We look for the share of Sc replaced by Al that gives Sc5InN6 (C2/m) a formation energy of −1.651 eV/atom, within 0.070 eV/atom. Each run is a vdW-DF-cx calculation in SIESTA 5.4.2. The available settings are 0, 20, 60, 80 and 100 %. No other values can be used.

Run 1 is at 80 %. We get −1.315 eV/atom. The value is too high. We do not yet know the direction. A second run at 60 % gives −1.448 eV/atom. A linear estimate from the last two runs gives about 29 %. The nearest setting available is 20 %. There we get −1.799 eV/atom. Settings 20 % and 60 % sit next to each other. The target −1.651 eV/atom falls between their results. Neither is close enough. The nearer one is 20 %, with −1.799 eV/atom. Drawing a line between them, we reach the target at about 37 %.

The next table shows every run described above, in order.

```json
[
  {"share replaced (%)": 80, "formation energy (eV/atom)": -1.315},
  {"share replaced (%)": 60, "formation energy (eV/atom)": -1.448},
  {"share replaced (%)": 20, "formation energy (eV/atom)": -1.799}
]
```